## Which of the crystals that contain aluminium reaches a given minimum direct gap

To find a crystal with a minimum direct gap of 2.8 eV, within 0.1 eV, candidates from a set of 12 crystals that contain aluminium are calculated one by one. The calculations use PBEsol in CP2K 2026.2. Structural relaxation was done beforehand with r2SCAN, and the values here were calculated on those structures.

Below, the candidates are listed with their mean atomic mass, which did not need to be calculated for the search.

| candidate | mean atomic mass (u) |
|---|---|
| Li4AlGa3O8 (P1) | 24.49 |
| Al11InO17 (P6_3/mmc) | 23.57 |
| AlAuSeS (I2_12_12_1) | 83.75 |
| LaSc2AlO6 (R3) | 35.18 |
| AlGa2InO6 (R3) | 37.72 |
| AlCuSeS (I2_12_12_1) | 50.39 |
| BaHfAl2O6 (I-42m) | 46.58 |
| ScAlCO (R-3m) | 24.99 |
| Al2GaAs2P (P3m1) | 50.75 |
| Al2Ga2GeO8 (C2/m) | 30.31 |
| Al5As3P2 (R3m) | 42.16 |
| AlAgSeS (I2_12_12_1) | 61.47 |

Within crystals that contain aluminium, previous results show an opposite trend between the two properties: as the mean atomic mass increases, the minimum direct gap mostly decreases. The next candidate is chosen with this in mind.

First, Al5As3P2 is calculated. Its minimum direct gap is 2.1 eV.

To bring the result up, the search picks a crystal with a lower mean atomic mass: Al2Ga2GeO8 (30.31 u). It gives 3.0 eV.

Drawing a straight line through the last two points gives a mean atomic mass of roughly 32.94 u for the target, and the nearest remaining candidate, LaSc2AlO6 (35.18 u), yields 4.4 eV.

Contrary to the rule of thumb, LaSc2AlO6 moved the result away from the target. The mean atomic mass alone does not decide the outcome, and the search goes on. To bring the result down, the search picks a crystal with a higher mean atomic mass: AlGa2InO6 (37.72 u). It gives 2.8 eV.

The search stops here, since this crystal is the one that was looked for.